Which of 11 crystals of space group P3m1 has a mean nearest-neighbour distance of 2.625 Å, within 0.020 Å, is examined here with PBEsol in VASP 6.6.1, the mean nearest-neighbour distance being calculated for one candidate at a time.

The mean atomic mass is already known for each candidate and is listed in the following table.

```
candidate	mean atomic mass (u)
MgZnAsCl	50.01
TiTaN	80.94
AlGa3SbP3	56.35
FeCo3Ni2	58.34
In3Ni2Au2Sn3	121.19
InNi2AgBi	109.81
Fe2CoPd	69.26
HgCdSe2	117.74
TaCrN2	65.24
AgAu6Sn5	156.94
GaIn4B3Sb8	95.97
```

In earlier results for crystals of space group P3m1, crystals with a higher mean atomic mass were mostly found to have a larger mean nearest-neighbour distance, and this was taken into account in choosing the next candidate.

Calculation of MgZnAsCl as the first candidate yields 2.436 Å.

The result lies below the target. Accordingly, Fe2CoPd, whose mean atomic mass of 69.26 u is higher, is calculated next and gives 2.493 Å.

A linear estimate from the two most recent results suggests a mean atomic mass of roughly 113.84 u. The closest candidate left is HgCdSe2, at 117.74 u, which yields 2.647 Å.

A straight-line estimate through the latest two results gives a mean atomic mass of about 110.81 u. Of the candidates not yet calculated, InNi2AgBi lies nearest, at 109.81 u, and yields 2.610 Å.

This crystal is therefore the one that was sought, and the search was concluded after four runs.